# Searching films that contain arsenic for a given electron affinity

One at a time, 11 films that contain arsenic are calculated with PBEsol in Quantum ESPRESSO until one has an electron affinity of 4.611 eV, within 0.040 eV. Each candidate has a known band gap from earlier calculations. They are as follows.

| candidate | crystal structure | film | band gap (eV) |
|---|---|---|---|
| Al2In2As3P(010) | Cm | 6.2 Å | 0.4 |
| Al2Ga2InAs5(100) | I-4m2 | 8.1 Å | 0.9 |
| GaInSbAs(11-20) | R3m | 6.5 Å | 0.2 |
| Ga3AsP2(110) | Cmc2_1 | 11.4 Å | 1.3 |
| Al2GaAsP2(010) | Imm2 | 11.7 Å | 1.0 |
| Ga3SbAs2(100) | C2 | 18.5 Å | 0.6 |
| GaBSbAs(11-20) | R3m | 7.7 Å | 0.5 |
| AlIn2As3(11-20) | P3m1 | 4.2 Å | 1.6 |
| AlGaInAs3(100) | Imm2 | 4.1 Å | 1.4 |
| Al5As4P(100) | I-4 | 8.9 Å | 0.2 |
| Al4AsP3(11-20) | R3m | 5.9 Å | 0.3 |

Earlier results suggest a rule for films that contain arsenic. Those with a larger band gap mostly show a smaller electron affinity, and the next candidate is picked accordingly. Al2GaAsP2(010) is calculated first and gives 4.372 eV. Since the value is too low, Ga3SbAs2(100) is chosen for its smaller band gap of 0.6 eV. Its result is 4.158 eV. For Ga3SbAs2(100), the result moved away from the target rather than towards it. Band gap is therefore not the whole story. The search continues. Since the value is too low, GaInSbAs(11-20) is chosen for its smaller band gap of 0.2 eV. Its result is 4.591 eV. Having found the crystal that meets the target, the search stops after three runs.